Finding the strain along [0001] under uniaxial stress at which MnZnSO (P3m1) reaches a target band gap

At what strain along [0001] under uniaxial stress is the band gap of MnZnSO (P3m1) 0.76 eV, to within 0.01 eV? We find out with PBE+U calculations in GPAW. The geometries are those relaxed beforehand with PBE. Runs are possible only at -2.25, -1.5, -0.75 and 0 %.

At 0 %, the first result is 0.63 eV.

The first run uses the setting at one end of the range and gives a value that is too low. Only settings on one side remain, so −0.75 % comes next. It gives 0.68 eV.

The linear estimate from the last two runs is about −1.95 %. We run at −2.25 %, the closest available setting, and get 0.76 eV.

This meets the target of 0.76 eV within the tolerance, and the search stops.